## Which biaxial strain in the (100) plane gives Sr2HfRuO6 (I4/m) the in-plane stress we want?

At which biaxial strain in the (100) plane does the in-plane stress of Sr2HfRuO6 (I4/m) reach -6.48 GPa, within 0.60 GPa? I answer this with PBE calculations in VASP. For this exercise, runs are possible at -2, -1, +1 and +2 % only.

At -1 %, the first result is -3.21 GPa.
With the value too high, I look at what we know: more stretching needs more tensile stress. This points me to -2 %, and that run gives -6.72 GPa.
This meets the target of -6.48 GPa within the tolerance, and the search stops.